This section looks for the biaxial strain in the (100) plane that gives SiGe3O8 (Cmmm) a minimum direct gap of 2.967 eV, allowing a tolerance of 0.020 eV. The calculations were carried out with r2SCAN in VASP. Only a fixed set of settings was available for the calculations, namely 0, +0.5, +1 and +1.5 %, so the answer has to be one of these.

The first run, at 0 %, gives 3.107 eV. The first run used the setting at one end of the available range, and the value it gave was too high. This meant that only the settings on one side of it were left to try, so the next run used +0.5 %, which gave 2.974 eV. The run at +0.5 % gives 2.974 eV, close enough to 2.967 eV, and the search stopped here after two runs.